At which biaxial strain in the (001) plane does the volume per atom of ZrRu (CsCl type) reach 17.30 Å³, within 0.07 Å³? You answer this with PBE calculations in VASP 6.6.1. You can run the calculation only at -3, -1.5, 0, +1.5 and +3 %.

At +3 %, the first calculation yields 18.20 Å³. So far the result is too high. We know that stretching a crystal usually gives it more volume. This tells us which side to search, and the next run uses 0 %, which gives 17.48 Å³. The direction is right and the step too small. A run at −1.5 %, further on, gives 17.15 Å³. The target of 17.30 Å³ lies between the results for −1.5 % and 0 %, which are neighbours among the available settings. Neither result falls within the tolerance, so the search ends without a match. The closest is −1.5 % with 17.15 Å³, and linear interpolation puts the target at about −0.8 %.